### Which of the crystals that contain lanthanum has the wanted bulk modulus

The task is to find, among 16 crystals that contain lanthanum, one with a bulk modulus of 124.64 GPa, to within 3.00 GPa. Each candidate is calculated separately with PBE in GPAW 26.7.0. Earlier calculations give the formation energy for every candidate, as listed below.

```
candidate  structure  formation energy (eV/atom)
LaAu3         P4/mmm                     -0.5156
Li2LaIn      Heusler                     -0.3323
LaTe       rock salt                     -1.5862
LaSb       rock salt                     -1.2782
LaB6           Pm-3m                     -0.5570
Ba2LaNbO6      Fm-3m                     -2.9839
La2Be3P4       P-6m2                     -0.6910
Li2LaCd      Heusler                     -0.0998
Li2LaGa      Heusler                     -0.2660
Li3LaSeC        P3m1                     -0.5780
LaSnPb2       P4/mmm                     -0.4917
LaP        rock salt                     -1.5997
Li2LaSn      Heusler                     -0.4894
LaMgAlAu       F-43m                     -0.4928
LaYS3           P3m1                     -2.0826
LaPt2Sn       P4/mmm                     -0.7204
```

For crystals that contain lanthanum, previous results suggest a simple guide: where the formation energy is higher, the bulk modulus is mostly lower. The candidates are picked with this in mind.

1. For LaPt2Sn, the first candidate, the calculated bulk modulus is 101.25 GPa.
2. The value is too low. A lower formation energy should help, so LaSb (-1.2782 eV/atom) is next. Its result is 52.53 GPa.
3. Contrary to the rule of thumb, LaSb takes the value further from the target. Clearly the formation energy is not the only factor, and we go on. Since the result lies below the target, we turn to a crystal with a lower formation energy. This is Ba2LaNbO6, at -2.9839 eV/atom, and it gives 122.63 GPa.

With this result the search is complete, and this is the crystal that was looked for.